Search among crystals of space group P4/mbm for a target maximum atomic spin moment

This report tracks a search among 13 crystals of space group P4/mbm for a maximum atomic spin moment of 1.19 μB within 0.20 μB, using PBEsol in VASP, one candidate per run.

The mean nearest-neighbour distance of each candidate is known from earlier calculations:

```
candidate  mean nearest-neighbour distance (Å)
Nd2MgCu2                                 2.807
Nb2MnB2                                  2.153
Sr2NbRuO6                                2.084
Pr2Ge2Sn                                 2.797
Pr2InGe2                                 2.798
Gd2MgGe2                                 2.760
Pr2SnPb2                                 3.109
SrRuO3                                   2.088
MnMo2B2                                  2.126
FeMo2B2                                  2.115
Gd2Pd2Pb                                 2.858
Pr2Au2Sn                                 2.934
MnW2B2                                   2.131
```

Earlier results for crystals of space group P4/mbm show that those with a larger mean nearest-neighbour distance mostly have a larger maximum atomic spin moment. This guides the choice. Run 1, MnMo2B2: 1.95 μB. This is too high, so next is a crystal with a smaller mean nearest-neighbour distance: SrRuO3, with 2.088 Å. It gives 1.18 μB. With the target, 1.19 μB, met, this is the crystal sought. The search ends after two runs.